Finding a crystal with a chosen mean nearest-neighbour distance among crystals of space group Cmcm

There are 11 crystals of space group Cmcm to choose from. We look for one with a mean nearest-neighbour distance of 1.99 Å, within 0.02 Å. The mean nearest-neighbour distance is calculated with PBEsol in VASP, one candidate at a time.

The table below lists the candidates with their known mean atomic mass.

| candidate | mean atomic mass (u) |
|---|---|
| LaY2TaO7 | 55.42 |
| Co2NiSi6 | 38.34 |
| HfGe | 125.56 |
| Fe2CoPt | 91.43 |
| TiFeO3 | 30.34 |
| BaCoSO | 61.08 |
| ZrAl2O5 | 28.15 |
| BaNiO2 | 57.01 |
| Au2PbP2 | 132.62 |
| NiHS2 | 30.96 |
| Rb2FeO4 | 41.54 |

Earlier data on crystals of space group Cmcm help here. In these, the mean nearest-neighbour distance is mostly larger where the mean atomic mass is higher. This tells us which candidate to try. We begin with HfGe, which gives 2.64 Å. We are above the target. Next is ZrAl2O5, with a lower mean atomic mass of 28.15 u. Its result is 1.89 Å. The last two results give a linear estimate. The target should lie at a mean atomic mass of about 41.14 u. Among those left, Rb2FeO4 is closest at 41.54 u. It yields 2.00 Å. The tolerance is met. We have found the crystal we were looking for.